The task was to find the strain along [110] under uniaxial stress at which the volume per atom of InP (zinc blende) reached 25.73 Å³, within 0.03 Å³. This was answered with calculations using PET-MAD-S 1.6 in UPET. Runs could be carried out only at -2.4, -1.2, 0, +1.2 and +2.4 %.

Starting at +2.4 %, the calculation returned 25.95 Å³. Because stretching a crystal usually gives it more volume, a value that was too high pointed towards +1.2 %. The run at +1.2 % gave 25.83 Å³. Drawing a straight line through the last two results gave about +0.2 % for the target. The run at 0 %, the nearest possible setting, gave 25.72 Å³. This met the requirement, and no further runs were made.